Selecting from films with (11-20) faces by electron affinity

We have 12 films with (11-20) faces and want one with an electron affinity of 3.4 eV, give or take 0.1 eV. The electron affinity is calculated with LDA, using VASP, for one crystal at a time. The following table gives the band gap for each candidate, as obtained in earlier calculations.

```
candidate,crystal structure,film,band gap (eV)
ScAlO3(11-20),R3c,7.5 Å,3.72
SnC(11-20),wurtzite,"3.5 Å, H-capped",3.63
GaInSbAs(11-20),P3m1,6.4 Å,0.28
Zn2CdTe3(11-20),P3m1,6.5 Å,1.41
SiPbC2(11-20),P3m1,3.4 Å,0.59
InN(11-20),wurtzite,7.0 Å,0.49
Zn5TeSe4(11-20),R3m,6.0 Å,1.69
In3As2N(11-20),P3m1,4.0 Å,1.45
Pb3SeS2(11-20),P-3m1,4.2 Å,1.54
InBAs2(11-20),R3m,5.7 Å,0.41
Ga4BiSbP2(11-20),–,"8 Å, Bi at the surface",0.74
ZnCdSe2(11-20),P3m1,4.1 Å,2.35
```

Earlier results for films with (11-20) faces show that those with a larger band gap mostly have a smaller electron affinity. We use this to guide the choice.

For SnC(11-20), our first candidate, the calculation gives 2.0 eV. That is too low, so we turn to a crystal with a smaller band gap: Pb3SeS2(11-20), with 1.54 eV. It gives 3.4 eV. This crystal meets the target of 3.4 eV within the tolerance, so it is the one we were looking for. The search took two runs.